### Films that contain aluminium: screening for a target electron affinity

We search 10 films that contain aluminium for one with an electron affinity of 3.241 eV, within 0.050 eV, and calculate the electron affinity with r2SCAN in the unnamed code for one candidate at a time.

Earlier calculations give the band gap for each candidate, as the table lists.

| candidate | crystal structure | film | band gap (eV) |
|---|---|---|---|
| Al2Ga3SbP4(11-20) | R3m | 3.9 Å | 2.1 |
| Al2O3(11-20) | R-3c | 4.8 Å | 3.7 |
| AlGa2SbAs2(11-20) | P3m1 | 6.2 Å | 0.5 |
| Al3GaP2N2(11-20) | P3m1 | 7.0 Å | 1.8 |
| TaAlO4(010) | Pbcn | 16.9 Å | 3.8 |
| AlGaBi2(11-20) | P3m1 | 6.7 Å | 0.4 |
| AlGaIn3Sb5(11-20) | R3m | 6.8 Å | 0.4 |
| AlGaInAs3(10-10) | – | 7 Å, As at the surface | 1.3 |
| Al4PN3(11-20) | P3m1 | 8.2 Å | 1.4 |
| Cs3AlF6(110) | Fm-3m | 6.5 Å | 5.7 |

The choice follows a trend from earlier results for films that contain aluminium: where the band gap is larger, the electron affinity is mostly smaller.

The search begins with AlGaBi2(11-20). Its electron affinity is 4.283 eV.

To bring the value down, we take Al2Ga3SbP4(11-20), a crystal with a larger band gap of 2.1 eV. The result is 3.619 eV.

The linear estimate through the last two points is a band gap of 3.1 eV. The nearest candidate still open is Al2O3(11-20), with 3.7 eV. The result is 3.264 eV.

With this result the crystal matches 3.241 eV, and the search stops after three runs.